## Strain normal to the plane of ZrRu (CsCl type) as a function of biaxial strain in the (001) plane

The question is which biaxial strain in the (001) plane brings the strain normal to the plane of ZrRu (CsCl type) to −0.66 %, within 0.20 %. It is answered with PBEsol in the unnamed plane-wave code. The data set covers -2.4, -1.2, +1.2 and +2.4 % and no other settings.

The first run, at +2.4 %, gives −1.49 %.

Because a crystal that is stretched in a plane usually gets thinner across it, a value that is too low calls for a move to −1.2 %. The run with −1.2 % gives 0.89 %.

A linear estimate from the last two runs gives about +1.1 %. We run at the nearest setting, +1.2 %, and get −0.79 %.

That is within the tolerance. In total the search took three runs.